We ask which of 8 sheets that contain tantalum has an ionisation energy of 5.413 eV, within 0.020 eV, and calculate the ionisation energy one candidate at a time with PBE+D3(BJ) in VASP 6.6.1. The table below lists the mean nearest-neighbour distance of every candidate from earlier calculations.

| candidate | form | mean nearest-neighbour distance (Å) |
|---|---|---|
| Ta2ZnS4 | single layer | 2.48 |
| Ta2Se5 | 2 layers | 2.39 |
| TaReS4 | single layer | 2.40 |
| Ta2S5 | 2 layers | 2.40 |
| TaIrS4 | single layer | 2.39 |
| Ta2Mo2O11 | single layer | 1.81 |
| Ta2GaBiSe8 | single layer | 2.54 |
| TaWS4 | single layer | 2.43 |

Earlier results for sheets that contain tantalum show that those with a larger mean nearest-neighbour distance mostly have a lower ionisation energy. This guides the choice of candidates. The first candidate is TaIrS4, and its ionisation energy comes out as 5.775 eV. Too high. The next candidate, Ta2ZnS4, has a larger mean nearest-neighbour distance (2.48 Å) and yields 5.403 eV. That matches the target of 5.413 eV, and the search stops after two runs.